Among 12 crystals of space group I-42m, which one has an effective hole mass of 1.352 mₑ, within 0.060 mₑ? To answer this, we calculate the effective hole mass with mBJ in VASP 6.6.1, one candidate after another. A prior relaxation with PBE provided the crystal structures. The band gap of each candidate is known from earlier calculations. The values are listed below.

\begin{tabular}{lr}
\hline
candidate & band gap (eV) \\
\hline
In4As3P & 0.588 \\
NaLaZr2O6 & 4.053 \\
SrTiAl2O6 & 2.101 \\
K2Li2HfTiN4 & 3.018 \\
Mg2ZnCdS4 & 3.745 \\
NaLaPb2O6 & 0.516 \\
Li3PSe4 & 2.613 \\
Al4BiSb2As & 1.283 \\
NaLaHf2O6 & 4.086 \\
Al4As3P & 2.148 \\
SrZrAl2O6 & 3.832 \\
TiAl2PbO6 & 1.292 \\
\hline
\end{tabular}

We draw on earlier results for crystals of space group I-42m. In these, a larger band gap usually comes with a larger effective hole mass. The search is guided accordingly.

The search starts with NaLaHf2O6, which gives 1.642 mₑ. This is too high. The next candidate should have a smaller band gap. We take K2Li2HfTiN4, with a band gap of 3.018 eV. It gives 1.374 mₑ. With this result the target is met. The search ends here.